The question is which of 15 crystals of space group Cmc2_1 has a minimum optical phonon frequency of 55 cm⁻¹, within 7 cm⁻¹. The minimum optical phonon frequency is calculated for one candidate at a time with PBEsol in VASP 6.6.1.

Each candidate's mean nearest-neighbour distance, known from earlier calculations, appears in the following table.

| candidate | mean nearest-neighbour distance (Å) |
|---|---|
| Na2GeO3 | 1.931 |
| Ge2N2O | 1.790 |
| Na2SiO3 | 1.851 |
| Li2SnO3 | 1.943 |
| Al3Sb2P | 2.472 |
| Si2N2O | 1.671 |
| Li2SiO3 | 1.726 |
| AlB2N3 | 1.629 |
| Cs2Se3 | 2.851 |
| Cd3TeSe2 | 2.668 |
| K2SiO3 | 1.972 |
| AlIn2N3 | 1.981 |
| Si2P2O | 1.889 |
| TiSi2C3 | 1.905 |
| Al2O3 | 1.730 |

Earlier results for crystals of space group Cmc2_1 show that those with a larger mean nearest-neighbour distance mostly have a lower minimum optical phonon frequency, and this guides the choice.

For TiSi2C3, the first candidate, the minimum optical phonon frequency comes out as 212 cm⁻¹. This is too high, so a crystal with a larger mean nearest-neighbour distance is next: Cd3TeSe2, with 2.668 Å. It gives 30 cm⁻¹. Linear estimation from the last two results suggests a mean nearest-neighbour distance of about 2.563 Å. With 2.472 Å, Al3Sb2P is the nearest candidate left. It yields 53 cm⁻¹. Its value matches the target of 55 cm⁻¹ within the tolerance, so the search ends here.